**A search of crystals of space group P-6m2 for a given elastic constant C33**

Task: find which of 12 crystals of space group P-6m2 has an elastic constant C33 of 57.36 GPa, within 1.00 GPa. Elastic constant C33 is calculated one candidate at a time with rVV10 in VASP 6.6.1. For each candidate, the formation energy is available from earlier calculations. The values are as follows.

| candidate | formation energy (eV/atom) |
|---|---|
| B2PN | 0.087 |
| W3MoSe8 | -0.483 |
| GaBP2 | 0.446 |
| WMo3S8 | -0.946 |
| NbWS4 | -1.012 |
| WMoS4 | -0.928 |
| NbWTe4 | -0.155 |
| WMoTe4 | -0.068 |
| ZrWTe2S2 | -0.604 |
| WMoSe4 | -0.517 |
| W3MoTe8 | -0.016 |
| GePbC2 | 1.600 |

Earlier results for crystals of space group P-6m2 show that those with a higher formation energy mostly have a lower elastic constant C33. This guides the choice of the next candidate. The first candidate is WMoTe4, with an elastic constant C33 of 50.39 GPa. The value is too low. W3MoSe8, whose formation energy is lower at -0.483 eV/atom, gives 57.49 GPa. The result lies within the tolerance, so the search stops at this crystal.